Which pressure brings the volume per atom of Al2AgSn2Sb (P-6m2) to 21.850 Å³, within 0.100 Å³? The answer is sought with PBE in GPAW. Calculations are available only at the following settings: 0, 1.5, 3 and 6 GPa.

At 1.5 GPa, the result is 22.383 Å³. So far the result is too high. It is known that pressure lowers the volume per atom. The search therefore continues with 3 GPa and obtains 21.886 Å³. With this value inside the tolerance, no further runs are needed.